Using rev-vdW-DF2 in CP2K, we looked for the biaxial strain in the (001) plane at which the volume per atom of In2TeS (Ima2) equals 29.479 Å³ to within 0.080 Å³. Only the settings -1.2, 0, +1.2 and +2.4 % are available for runs, so the search is limited to these.

A first run at +2.4 % comes out at 30.639 Å³.

Our current value is too high. Physics points the way here: stretching a crystal usually gives it more volume. Following that, we moved to 0 % and obtained 29.746 Å³.

From a straight line through the previous two points, the target should lie at roughly -0.7 %. Running at the nearest setting, -1.2 %, gives 29.327 Å³.

The target of 29.479 Å³ lies between the results for -1.2 % and 0 %, two neighbouring settings, and neither is close enough to count. The search therefore ends with -1.2 % as the closest setting, at 29.327 Å³. Linear interpolation between the two results suggests the target would be reached at about -0.8 %.